**Searching over the strain along [1-100] under uniaxial stress for a wanted volume per atom in Sr3LiRuO6 (R-3c)**

The question is at what strain along [1-100] under uniaxial stress the volume per atom of Sr3LiRuO6 (R-3c) equals 13.84 Å³, give or take 0.01 Å³. Each run is a CHGNet 0.3.0 calculation in the chgnet package. The choice is limited to -2.25, -1.5, -0.75 and 0 %. Settings in between can't be run.

We start at −1.5 % and get 13.88 Å³.

The value so far is too high. Since stretching a crystal usually gives it more volume, the next setting to try is −2.25 %. It gives 13.84 Å³.

Close enough to the target of 13.84 Å³. The search ends after two runs.